Using PBEsol in VASP 6.6.1, we searched for the strain along [001] under uniaxial stress at which the band gap of Al2O3 (C2/m) came to 4.459 eV, within 0.010 eV. Calculations could be done only for the settings -2, -1, 0, +1 and +2 %, and no values between or beyond these were available.

The first run, at 0 %, gave 4.537 eV. The value was above the target. Since one run could not show the direction, a second run was made at +1 %, which gave 4.484 eV.

Since the last step moved toward the target without reaching it, the next run was made further on, at +2 %, and gave 4.431 eV. No setting met the tolerance. Neighbouring settings +1 % and +2 % gave results on either side of 4.459 eV, yet both were too far from it. Of the two, +1 % came closest with 4.484 eV. Interpolating linearly between them gave an estimate of about +1.5 %.